The task is to find, among 10 crystals that contain aluminium, one with a transverse speed of sound of 3.48 km/s (within 0.10 km/s). Candidates are calculated one by one using PBEsol in the unnamed code. From earlier calculations, we already know the volume per atom of every candidate. The table lists them.

| candidate | volume per atom (Å³) |
|---|---|
| TiAlC2 (P4/mmm) | 9.825 |
| Nb3AlRu2 (P4/mmm) | 15.949 |
| Al3Fe2 (I4/mmm) | 12.089 |
| Al3GaInN5 (R3m) | 11.608 |
| Al3CuAs2Se2 (P-4m2) | 22.054 |
| AlCuRh2 (P4/mmm) | 12.801 |
| AlIn2Sb3 (Imm2) | 32.636 |
| Al2GaAg3O6 (C2/m) | 11.270 |
| AlN (wurtzite) | 10.461 |
| Ta2Al3Cu (R-3m) | 14.715 |

Earlier results for crystals that contain aluminium show that those with a larger volume per atom mostly have a lower transverse speed of sound. We use this to choose the next candidate.

1. First up is Al3Fe2, with a transverse speed of sound of 4.47 km/s.
2. That is too high, so next is a crystal with a larger volume per atom. This is Nb3AlRu2, at 15.949 Å³, and it gives 2.90 km/s.
3. The linear estimate is a volume per atom of about 14.523 Å³. Ta2Al3Cu, whose volume per atom is 14.715 Å³, comes nearest and gives 3.67 km/s.

The search stops here without a match. Going by the results so far and the rule behind the search, the crystal we want should have a volume per atom between 14.715 Å³ and 15.949 Å³, but none of the untried candidates falls in that range. The closest result was for Ta2Al3Cu, at 3.67 km/s.